### Films that contain silicon with a prescribed work function

Calculations with r2SCAN in VASP, one candidate at a time, are to find which of 12 films that contain silicon has a work function of 4.791 eV within 0.040 eV.

Earlier calculations give the mean nearest-neighbour distance of each candidate, as listed in the table below.

| candidate | crystal structure | film | mean nearest-neighbour distance (Å) |
|---|---|---|---|
| TiNbSi4(001) | C2/m | 21.5 Å | 2.48 |
| Mo2SiC(100) | Pmn2_1 | 7.5 Å | 2.12 |
| TiWSi2(100) | Pmn2_1 | 4.0 Å | 2.51 |
| W2MoSi4Ge2(010) | C2/m | 9.1 Å | 2.54 |
| W2Si3Ge(010) | Amm2 | 6.9 Å | 2.52 |
| HfCoNiSi2(100) | P4/nmm | 5.5 Å | 2.30 |
| PtSi(001) | Pnma | 8.9 Å | 2.40 |
| CrSi2(0001) | P6_222 | 12.6 Å | 2.40 |
| YRh2Si2(100) | I4/mmm | 8.0 Å | 2.49 |
| Co2NiSi6(100) | I4/mmm | 3.8 Å | 2.27 |
| HfTiSiGe(010) | P2_1/m | 7.4 Å | 2.54 |
| HfSi(100) | Pnma | 13.7 Å | 2.55 |

Since earlier results for films that contain silicon mostly pair a larger mean nearest-neighbour distance with a smaller work function, the search is steered accordingly.

Starting with HfTiSiGe(010), the result is 3.785 eV. Since the result is too low, HfCoNiSi2(100) is taken next, with its smaller mean nearest-neighbour distance of 2.30 Å. It gives 4.630 eV. A straight line through the two latest results suggests a mean nearest-neighbour distance near 2.25 Å. The remaining crystal closest to it is Co2NiSi6(100) (2.27 Å), with a result of 4.807 eV. This crystal is therefore the one sought, found after three runs.